Finding a suitable band gap among crystals of space group R3

Here the question is which of 11 crystals of space group R3 reaches a band gap of 4.45 eV, within 0.10 eV. The candidates are calculated with HSE03 in VASP, one at a time. These calculations start from structures that had been relaxed with PBE, not with the method used for the values themselves. We start from the mean atomic mass, which is known for all candidates. It is listed here:

| candidate | mean atomic mass (u) |
|---|---|
| ScAlGa2O6 | 30.7 |
| NaLiNb2O6 | 31.2 |
| HfFe2PbO6 | 59.3 |
| AlGa2InO6 | 37.7 |
| ScAlGaInO6 | 35.2 |
| MgZnGe2O6 | 33.1 |
| Sc2AlGaO6 | 28.3 |
| ScAl2InO6 | 31.0 |
| ZrFe2PbO6 | 50.6 |
| LiTa2AuO6 | 66.2 |
| MgZnSn2O6 | 42.3 |

In earlier results for crystals of space group R3, the mean atomic mass and the band gap have mostly moved in opposite directions, so that a higher mean atomic mass usually means a smaller band gap. We follow this pattern when choosing the next candidate. For the first candidate, MgZnSn2O6, the band gap is 3.32 eV. As the value falls short of the target, a crystal with a lower mean atomic mass is chosen next. This is ScAlGa2O6, at 30.7 u, and the result is 5.30 eV. A linear estimate from the two most recent results suggests a mean atomic mass of roughly 35.7 u. The closest candidate left is ScAlGaInO6, at 35.2 u, which yields 4.53 eV. With this result the search ends: this crystal is the one that was looked for.